We are given 15 crystals of two elements. We look for one whose minimum direct gap equals 4.385 eV to within 0.200 eV. Each candidate is calculated separately with LDA in FLEUR. Before these calculations, all structures had been relaxed with rVV10.

The mean atomic mass of each candidate is already known. It is listed below.

\begin{tabular}{lrr}
\hline
candidate & structure & mean atomic mass (u) \\
\hline
GeTe & rock salt & 100 \\
SnS2 & P4\_2/nmc & 61 \\
SnS & Pnma & 75 \\
BN & R3m & 12 \\
TiS2 & P4\_2/nmc & 37 \\
WTe2 & R3m & 146 \\
GeSe & Pnma & 76 \\
SnO & P4/nmm & 67 \\
MoS2 & R3m & 53 \\
GeTe & R3m & 100 \\
WSe2 & R3m & 114 \\
AlN & wurtzite & 20 \\
SiC & zinc blende & 20 \\
WS2 & P6\_3/mmc & 83 \\
PbBr2 & P6\_3mc & 122 \\
\hline
\end{tabular}

For crystals of two elements, earlier results link the mean atomic mass to the minimum direct gap. A higher mean atomic mass mostly comes with a smaller minimum direct gap. The search follows this trend.

First we take SnS. Its minimum direct gap is 1.002 eV. That value is too low. A lower mean atomic mass should help, so we try AlN (20 u). The result is 4.002 eV. The linear estimate gives a mean atomic mass of 13 u. The best match left is BN, at 12 u. The calculation gives 4.508 eV. The value matches the target within the tolerance. This crystal is the one sought, found after three runs.